Task: among 13 crystals that contain zirconium, find one with a shear modulus of 67 GPa, within 6 GPa. Each candidate is calculated separately with PET-OMat-S in UPET 0.3.1. From earlier calculations, the formation energy is already known for each candidate:

| candidate | structure | formation energy (eV/atom) |
|---|---|---|
| ZrMoCN | P3m1 | −0.7458 |
| Zr3Hf3AlSn | R3 | −0.2413 |
| Zr2WMo3N6 | P3m1 | −0.7038 |
| ZrWC | P3m1 | −0.3879 |
| ZrTiTa2Co8 | P3m1 | −0.2634 |
| BaZrGa6 | P4/mmm | −0.2534 |
| ZrHfN | Pm | −1.3050 |
| Zr3NbC4 | Pm-3m | −0.8261 |
| ZrHf4N5 | Immm | −1.8105 |
| Zr2CrMo5N8 | P2/m | −0.6837 |
| Zr2TiTaSi8 | C222 | −0.5050 |
| Zr6AlSn | Pm-3 | −0.3057 |
| Zr2NbMoB8 | Pmmm | −0.7441 |

The choice is guided by earlier results for crystals that contain zirconium, where a lower shear modulus is mostly found together with a higher formation energy. We start with Zr2TiTaSi8. Its shear modulus comes out as 101 GPa. The result is too high, so the search moves to a higher formation energy. For BaZrGa6, with −0.2534 eV/atom, the value is 30 GPa. Taking a straight line through the last two points, the target falls at a formation energy of about −0.3845 eV/atom. Nearest among the rest is ZrWC at −0.3879 eV/atom, giving 90 GPa. A straight line through the last two results puts the target at a formation energy of about −0.3363 eV/atom. Among the candidates left, Zr6AlSn comes nearest (−0.3057 eV/atom), and it gives 40 GPa. No untried candidate has a formation energy between −0.3879 eV/atom and −0.3057 eV/atom, which is where the results so far and the search rule place the wanted crystal. With that, the search is over after four runs. The nearest value came from ZrWC: 90 GPa.